We search for the pressure that brings the lattice parameter a of W2Te3Se (P3m1) to 3.3650 Å, allowing 0.0030 Å, using LDA in GPAW. Runs are possible only at 0, 1.5, 3 and 4.5 GPa, so the answer is limited to these settings.

At 0 GPa, the first result is 3.4086 Å. Setting 3 GPa is tried next and gives 3.3716 Å. The choice follows from the last result being too high, since pressure usually shortens the lattice parameters. Going further in the same direction, the run at 4.5 GPa gives 3.3550 Å. No setting meets the tolerance. The target of 3.3650 Å lies between the results for 3 GPa and 4.5 GPa, which are neighbouring settings, but neither is close enough. The nearer one is 3 GPa, with 3.3716 Å. A straight line between the two results reaches the target at about 3.6 GPa.